# Finding a given density of states near the Fermi level among films that contain scandium

Which of 9 films that contain scandium has a density of states near the Fermi level of 1.02 states/eV per atom, within 0.04 states/eV per atom? I calculated the density of states near the Fermi level for one candidate at a time, using PBEsol in GPAW. Previous calculations provide the mean nearest-neighbour distance for all candidates, as follows:

| candidate | crystal structure | film | mean nearest-neighbour distance (Å) |
|---|---|---|---|
| La2Sc3S5(110) | – | 9 Å, La at the surface | 2.571 |
| LiSc(110) | P4/mmm | 12.5 Å | 2.938 |
| ScZrPt3Si2(010) | – | 9 Å, Zr at the surface | 2.542 |
| ScInCu2(110) | Heusler | 8.9 Å | 2.702 |
| ScAl(110) | CsCl type | 7.1 Å | 2.897 |
| ScBSe3(100) | I-4m2 | 7.2 Å | 2.204 |
| Sc4Ta6C5(11-20) | – | 8 Å, Sc at the surface | 2.109 |
| Sc3Al(111) | Cu3Au type | 10.1 Å | 3.011 |
| Sc3Pb2S5(110) | – | 9 Å, Pb at the surface | 2.593 |

Earlier results for films that contain scandium point to a rule that holds for most of them: a larger mean nearest-neighbour distance goes with a higher density of states near the Fermi level. The candidates were picked on that basis.

The search begins with ScZrPt3Si2(010), whose density of states near the Fermi level is 0.37 states/eV per atom. Since the value is too low, the next choice is LiSc(110), whose mean nearest-neighbour distance is larger at 2.938 Å. The result is 1.44 states/eV per atom. A linear estimate through the last two results puts the mean nearest-neighbour distance at about 2.783 Å. The nearest remaining crystal, ScInCu2(110) at 2.702 Å, gives 0.58 states/eV per atom. The linear estimate from the last two results is a mean nearest-neighbour distance of about 2.823 Å. The closest remaining candidate is ScAl(110), at 2.897 Å, giving 1.04 states/eV per atom. This is the crystal in question. The search is finished after four runs.